**Screening crystals of space group Pmmm for a crystal with a given density**

Using MACE-MPA-0 in MACE, we calculate the density of 11 crystals of space group Pmmm one by one until a value of 12.15 g/cm³, within 0.20 g/cm³, turns up.

The table below gives the known mean atomic mass of every candidate.

| candidate | mean atomic mass (u) |
|---|---|
| TiAl2W | 71.4 |
| ZrTaSiGe | 93.2 |
| HfTiNb2O8 | 45.0 |
| Ca3MgO4 | 26.1 |
| MnFe3Pd2Pt2 | 103.2 |
| FeCu2Mo | 69.7 |
| SiGeSnPbO8 | 46.2 |
| SrHfRuPbO6 | 67.0 |
| Ta2AgAu | 166.7 |
| Nb2CN | 53.0 |
| HfTi3Si4 | 54.3 |

Among crystals of space group Pmmm, a higher mean atomic mass has mostly gone with a higher density in earlier results, and this guides which candidate we try.

1. For ZrTaSiGe, the first crystal calculated, the density is 8.84 g/cm³.
2. The result is below the target, which points to a crystal with a higher mean atomic mass. For MnFe3Pd2Pt2, with a mean atomic mass of 103.2 u, the value obtained is 12.14 g/cm³.

The value is within the tolerance, so the search ends with this crystal after two runs.